Among 13 crystals that contain nitrogen, I searched for the one whose density is 5.2 g/cm³, with a tolerance of 0.5 g/cm³. I calculated the density for each candidate in turn using revPBE in VASP 6.6.1. The candidates and their known mean atomic mass are given in the following table.

```
candidate          mean atomic mass (u)
ZrN (rock salt)                   52.62
TaN (rock salt)                   97.48
BN (wurtzite)                     12.41
AlN (zinc blende)                 20.49
GaN (rock salt)                   41.87
TaN (WC type)                     97.48
AlN (wurtzite)                    20.49
BN (zinc blende)                  12.41
GaN (wurtzite)                    41.87
Li2RuN2 (P-3m1)                   28.59
NdN (rock salt)                   79.12
Ta2N (CdI2 type)                 125.30
Zr3TiN4 (P4/mmm)                  47.20
```

I chose the next candidate based on earlier results for crystals that contain nitrogen, where a higher mean atomic mass usually comes with a higher density. For ZrN, the first candidate, I got a density of 7.1 g/cm³. To bring the result down, I went to GaN (wurtzite), which has a lower mean atomic mass (41.87 u). Its result was 5.8 g/cm³. Since the result was above the target, I moved to a lower mean atomic mass and tried Li2RuN2 (28.59 u), which gave 5.2 g/cm³. This crystal is the one I was looking for, so the search ended there.